Calculations with HSE06@PBE in GPAW determine which biaxial strain in the (0001) plane brings the minimum direct gap of GaBP2 (P3m1) to 1.42 eV, within 0.02 eV. Before these calculations, all structures had been relaxed with PBEsol. Only the settings 0, +1.2, +2.4 and +3.6 % are accessible to the calculations.

At 0 %, the first calculation yields 1.85 eV. The first run used the outermost setting and gave a value that is too high. Only settings on one side remain, so the next run uses +2.4 %. It gives 1.57 eV. A straight line through the last two runs reaches the target at about +3.7 %. The nearest available setting is +3.6 %, which gives 1.43 eV. The result matches 1.42 eV within the tolerance. The search ends here.

The table that follows summarizes every run, in the order in which it was made.

| strain (%) | minimum direct gap (eV) |
|---|---|
| 0 | 1.85 |
| 2.4 | 1.57 |
| 3.6 | 1.43 |